For AlAgSe2 (I-42d), the biaxial strain in the (001) plane was sought at which the strain normal to the plane equalled 1.44 % to within 0.10 %. All runs used HSE06 in VASP. The calculations could be set up at -1, -0.5, +0.5 and +1 % and at no other settings.

At -0.5 %, the initial run yielded 0.70 %. It was known that a crystal that is stretched in a plane usually gets thinner across it. As the current value was too low, the search moved to -1 %, which gave 1.41 %. This was within the tolerance, and the search ended after two runs.